The question is which of 11 films with (100) faces has an electron affinity of 2.300 eV, within 0.100 eV. We calculate the electron affinity one candidate at a time with HSEsol in the unnamed plane-wave code. The crystal structures had been relaxed beforehand with PBE. We already have the band gap of every candidate from earlier calculations. The table sums it up.

| candidate | crystal structure | film | band gap (eV) |
|---|---|---|---|
| KAlF4(100) | – | 7 Å, F at the surface | 8.51 |
| La4Se3N2(100) | Pnnm | 10.8 Å | 1.60 |
| KLaHf2O6(100) | Imm2 | 5.9 Å | 4.77 |
| KAlBrF3(100) | – | 7 Å, Br at the surface | 5.69 |
| KAlClF3(100) | – | 7 Å, Cl at the surface | 6.53 |
| TiWO5(100) | Pmn2_1 | 9.5 Å | 2.39 |
| TiSiO4(100) | Cmmm | 9.4 Å | 2.10 |
| SiO2(100) | – | 8 Å, O at the surface | 6.44 |
| Al9SbAs2N6(100) | – | 10 Å, Sb at the surface | 1.99 |
| Si2SO3(100) | – | 8 Å, S at the surface | 1.60 |
| KAlHF3(100) | – | 7 Å, H at the surface | 6.96 |

Within films with (100) faces, the electron affinity is mostly smaller when the band gap is larger, based on earlier results. We lean on that here.

The first candidate is SiO2(100), and its electron affinity comes out at 3.564 eV. Too high. Next is KAlF4(100), whose band gap is larger at 8.51 eV, and it gives 2.235 eV. The search is done, since this crystal is the match. Total: two runs.